**Share of N replaced by P required for a target lattice parameter a in ZnCN2 (I-42d)**

For ZnCN2 (I-42d), the share of N replaced by P is sought at which the lattice parameter a equals 10.2327 Å to within 0.1000 Å. The runs are done with HSE06 in VASP. Runs are available only at 0, 12.5, 50, 75 and 100 %.

The run at 12.5 % comes first and gives 9.3295 Å. This is too low, and one run does not show which way to go. A second run at 0 % gives 8.9571 Å. A linear estimate from the last two results puts the target near 43 %. The closest setting is 50 %, which gives 10.2577 Å. The target of 10.2327 Å is met within the tolerance, and the search is complete.

The table below lists all runs described above, in the order in which they were made.

| share replaced (%) | a (Å) |
|---|---|
| 12.5 | 9.3295 |
| 0 | 8.9571 |
| 50 | 10.2577 |